r2SCAN+D4 calculations in VASP 6.6.1 locate the strain along [11-20] under uniaxial stress that gives GaP (wurtzite) a volume per atom of 20.128 Å³, within 0.020 Å³. The available runs cover 0, +0.8, +1.6 and +2.4 % and no settings in between.

Starting at 0 %, the result is 20.003 Å³. The current result is too low, and stretching a crystal usually gives it more volume. The search therefore tries +1.6 % next and obtains 20.179 Å³. The straight line through the two latest runs hits the target at about +1.14 %. We take +0.8 %, the nearest setting, and obtain 20.091 Å³. This search ends without a qualifying setting. The neighbouring settings +0.8 % and +1.6 % bracket the target of 20.128 Å³, and neither falls within the tolerance. The closest result belongs to +0.8 %, at 20.091 Å³. Linear interpolation between the two results gives about +1.14 % for the target.